For Sb2TeSe2 (single layer), I searched for the biaxial strain in its plane that brings the film height to 6.870 Å ± 0.008 Å. All runs used PBEsol in Quantum ESPRESSO 7.5. My runs are restricted to a fixed set of settings, namely 0, +0.75, +1.5 and +2.25 %.

At 0 %, the first result was 6.929 Å.

Because the first result was too high at the extreme setting, only one side of the range is left to search. I took +0.75 % next and obtained 6.875 Å.

The result lies within the tolerance of the target, so no further runs are needed.